Selecting a crystal by minimum direct gap from a set of sheets that contain germanium

Which of 8 sheets that contain germanium has a minimum direct gap of 1.322 eV, to within 0.040 eV? We calculate the minimum direct gap for one candidate at a time, using r2SCAN+rVV10 in VASP.

For each candidate, the mean nearest-neighbour distance has been calculated before, and we gather these values in the table below.

```
candidate            form  mean nearest-neighbour distance (Å)
GeSe             3 layers                               2.5470
GeO          single layer                               2.0594
Ge2TeSe          2 layers                               2.6294
ScGeBiTe4    single layer                               2.9537
GeS              2 layers                               2.4165
Ge2BiSb3Te8  single layer                               2.9512
GeSb2S4      single layer                               2.6389
GeSn2Se3S3       2 layers                               2.5449
```

For sheets that contain germanium, earlier results indicate that mean nearest-neighbour distance and minimum direct gap mostly run against each other. A larger mean nearest-neighbour distance tends to mean a smaller value of minimum direct gap, and we let this steer the search. We start with Ge2BiSb3Te8, for which the calculation gives 0.640 eV. We are below the target and therefore move to a smaller mean nearest-neighbour distance. For Ge2TeSe, at 2.6294 Å, we find 0.971 eV. That falls short, so we pick a candidate with a smaller mean nearest-neighbour distance, namely GeSe (2.5470 Å), which yields 1.300 eV. This is the crystal we were looking for, and it took three runs to find it.